This record follows a search for the strain along [0001] under uniaxial stress that brings the minimum direct gap of Si11Ge3 (R3m) to 1.025 eV, within 0.005 eV. All runs used revTPSS in VASP. Keep in mind that runs exist for -1, -0.5, 0, +0.5 and +1 % only.

We start at 0 %, which gives 1.035 eV.
The result is above the target. A single run does not tell us the direction, so a second one follows at -1 %, giving 0.983 eV.
The target is now bracketed by -1 % and 0 %. We continue at -0.5 %, between these two, which gives 1.010 eV.
The closest result is 1.035 eV, obtained with 0 %. That setting and its neighbour form the pair -0.5 % and 0 %, whose results bracket 1.025 eV without either falling within the tolerance. A straight line between them meets the target at approximately -0.20 %.